Which of 11 crystals that contain selenium has a density of 4.767 g/cm³, within 0.200 g/cm³? To answer this, we calculated the density of the candidates one at a time, with PBE+D3(BJ) in VASP 6.6.1.

For each candidate we already had the mean atomic mass, as shown in the following table.

| candidate | structure | mean atomic mass (u) |
|---|---|---|
| Pt2Se3S | P2/m | 109.86 |
| W3MoSe6S2 | P3m1 | 98.78 |
| TaWTeSe3 | P3m1 | 121.55 |
| HfPtSnSe6 | P3m1 | 107.35 |
| Bi8TeSe5 | P2/m | 156.74 |
| Ge3Se2S4 | P-1 | 56.01 |
| Sn4SeS7 | P3m1 | 64.85 |
| Ta2PdSe6 | C2/m | 104.68 |
| Ge5Se2S8 | P-3m1 | 51.84 |
| Hf2Te3Se | P3m1 | 136.46 |
| Sb2SeSI2 | Pmn2_1 | 101.39 |

Earlier results for crystals that contain selenium show that those with a higher mean atomic mass mostly also have a higher density, and this was used to guide the choice of candidates.

The first candidate was TaWTeSe3, whose density came out as 9.312 g/cm³. Since the value lay above the target, the next candidate was Ge5Se2S8, which has a lower mean atomic mass of 51.84 u, and its calculation returned 4.329 g/cm³. Following a straight line through the previous two results, we looked for a mean atomic mass near 57.97 u. The best match left was Ge3Se2S4, with 56.01 u, and it gave 4.577 g/cm³. The search therefore stopped with this crystal as the one being looked for.